Calculations with WC in Quantum ESPRESSO are used to determine the biaxial strain in the (001) plane at which the minimum direct gap of NbSbO5 (Cc) equals 2.175 eV, within 0.007 eV. Structural relaxation preceded these calculations and was carried out with PBE. Runs can be performed at -2.4, -1.6, -0.8 and 0 %, and at no other setting.

The search starts at 0 %, with a result of 2.075 eV.

The first run used the extreme setting at one end of the available range, and its value was already too low. Only settings on one side of it could therefore raise the value, and the next run used -1.6 %, which gave 2.172 eV. This meets the target within the tolerance. In total, two runs were needed.